Biaxial strain in the (100) plane needed for a chosen volume per atom in MnCdTe2 (Pmmm)

For MnCdTe2 (Pmmm), we look for the biaxial strain in the (100) plane that brings the volume per atom to 27.0 Å³, to within 0.1 Å³, using PBE calculations in GPAW. Runs can be done only at -2, -1, 0, +1 and +2 %, and at no other settings.

We start at -2 %, which gives 25.9 Å³.

The current value is too low. It is known that stretching a crystal usually gives it more volume, so -1 % is the sensible next setting. It gives 26.1 Å³.

The last step went the right way but not far enough, so the next run goes further, to 0 %. It gives 26.4 Å³.

The last two runs, joined by a straight line, suggest about +2.0 %. At +2 %, the nearest setting on offer, the result is 27.0 Å³.

This result is within tolerance, and the search is done.